Which of 8 crystals of space group P6_3/mmc has a density of 8.0 g/cm³, within 0.3 g/cm³? The density is calculated for one candidate at a time with r2SCAN in VASP. Known values of mean atomic mass for the candidates:

```
candidate  mean atomic mass (u)
InAu2                     169.6
Li3Sb                      35.6
NbAs                       83.9
Hf3Bi                     186.1
CaMoN2                     41.0
Zr2InSi                    81.3
LiTaO2                     55.0
Zr3CN2                     52.3
```

Among crystals of space group P6_3/mmc, those with a higher mean atomic mass mostly have a higher density. The search uses this as a guide.

The first candidate is Li3Sb. Its density comes out at 3.0 g/cm³. The value falls short. Moving to a higher mean atomic mass, the next candidate is NbAs (83.9 u). It gives 7.8 g/cm³. The crystal meets the target. No further candidates are needed.